Among 13 crystals that contain indium, we seek one whose bulk modulus is 38 GPa within 2 GPa, calculating candidates one by one with PBE+D3 in CP2K.

Earlier calculations give the mean nearest-neighbour distance of each candidate, listed in the table below.

<table>
<tr><th>candidate</th><th>mean nearest-neighbour distance (Å)</th></tr>
<tr><td>InTe (CsCl type)</td><td>3.338</td></tr>
<tr><td>AlInBi2 (R3m)</td><td>2.817</td></tr>
<tr><td>LiIn2AgTe4 (I-4)</td><td>2.743</td></tr>
<tr><td>GaInTeSe (R3m)</td><td>2.652</td></tr>
<tr><td>InSe (R3m)</td><td>2.675</td></tr>
<tr><td>In4SbAs2P (P-42m)</td><td>2.654</td></tr>
<tr><td>GaInAsN (P3m1)</td><td>2.156</td></tr>
<tr><td>InN (zinc blende)</td><td>2.185</td></tr>
<tr><td>Ga3In2As4P (R3m)</td><td>2.484</td></tr>
<tr><td>In2SbP (P-4m2)</td><td>2.673</td></tr>
<tr><td>InBPN (P-6m2)</td><td>1.980</td></tr>
<tr><td>In2Ag4SnSb (Pmm2)</td><td>2.924</td></tr>
<tr><td>AlIn2AsP2 (P3m1)</td><td>2.488</td></tr>
</table>

Earlier results for crystals that contain indium show that those with a larger mean nearest-neighbour distance mostly have a lower bulk modulus, and this guides the choice of candidates.

Calculation starts with In2SbP, whose bulk modulus comes out at 50 GPa. The value is too high, which points to a larger mean nearest-neighbour distance. The next candidate, AlInBi2 at 2.817 Å, gives 39 GPa. The search therefore ends here, with this crystal as the one sought.